The aim was to find the share of F replaced by O at which the lattice parameter a of Ag2F (CdI2 type) reached 2.9477 Å, within 0.0070 Å. This was determined by calculations with PBEsol in VASP 6.6.1. The runs were restricted to the following settings: 0, 25, 50, 75 and 100 %.

A first calculation at 50 % yielded 3.0387 Å. The value lay above the target. Since a single run gave no direction, a second was made at 75 %, giving 3.0510 Å. The last step had gone the wrong way, so the next run was made on the other side, at 25 %. It gave 2.9904 Å. The last step had gone the right way but not far enough, so the next run was made further on, at 0 %. It gave 2.9438 Å. The result lay within the tolerance around the target of 2.9477 Å, so no further run was made.